In this example we search for a value of the pressure. At that value, the minimum direct gap of ZnF2 (rutile) should be 3.49 eV, give or take 0.01 eV. We use PBE in GPAW for every run. Keep in mind that only a few settings are available. They are 0, 4, 8 and 16 GPa.

Let us start with 16 GPa. The result is 3.58 eV. The first run sat at one end of the range of settings, and its result came out too high. That leaves settings on one side only. The next run, at 4 GPa, gives 3.49 eV. This result is within the tolerance. No more runs are needed.